### Selecting from crystals of space group P4/mmm by density

The task: find one of 11 crystals of space group P4/mmm whose density is 6.6 g/cm³, within 0.3 g/cm³. We calculate candidates one by one with r2SCAN in VASP. The mean atomic mass of every candidate is already known. The table lists it.

| candidate | mean atomic mass (u) |
|---|---|
| VIr | 122 |
| Ti4Al3CoCu8 | 52 |
| Ti4Co4NiRu | 59 |
| La2In8Ir | 126 |
| CuRu | 82 |
| SrMg2Pb | 86 |
| HfTaB2 | 95 |
| Mg2SO | 24 |
| TiNbPb2O6 | 65 |
| La2ZrPbO6 | 67 |
| Sc2ZnGa | 56 |

The choice follows a trend from earlier results for crystals of space group P4/mmm: a higher mean atomic mass mostly comes with a higher density. First we calculate CuRu. We get 10.7 g/cm³. Above the target. Next comes Ti4Al3CoCu8, with a lower mean atomic mass of 52 u. It gives 6.5 g/cm³. This is the crystal we are looking for, so the search ends.